The aim was a maximum atomic spin moment of 4.023 μB for MnZnTe2 (P-3m1), with a tolerance of 0.005 μB, reached by varying the thickness of a film with (10-10) faces. All runs were done in GPAW 26.7.0 at the PBE level. Runs were available for 3.6, 7.1, 10.7 and 14.2 Å, and only for these.

The first run, at 3.6 Å, gave 3.981 μB.

Next came 10.7 Å, which gave 4.077 μB. It was chosen because the first run, made at an extreme setting, had given a value that was too low, leaving settings on one side only.

Since the results at 3.6 Å and 10.7 Å bracketed the target, the next run was at 7.1 Å, which lies between them. The result was 4.021 μB.

With 4.021 μB at 7.1 Å, the target of 4.023 μB was met. In total, three runs were made.